## Finding the strain along [010] under uniaxial stress at which NbVW2 (P2/m) reaches the wanted transverse strain

The task is to find the strain along [010] under uniaxial stress at which NbVW2 (P2/m) has a transverse strain of 0.95 %, within 0.09 %. I use SevenNet-l3i5 calculations in SevenNet 0.13.0 for it. Keep in mind that the setup allows -2.4, -1.2, +1.2 and +2.4 % and nothing else.

The first run, at -1.2 %, gives 0.48 %. At this point the result is too low, and a crystal that is stretched in one direction usually shrinks across it. That points to -2.4 %, and the run there gives 0.99 %. This lies within the tolerance, so I stop the search. By interpolation between the runs, the value would be exactly 0.95 % at about -2.31 %.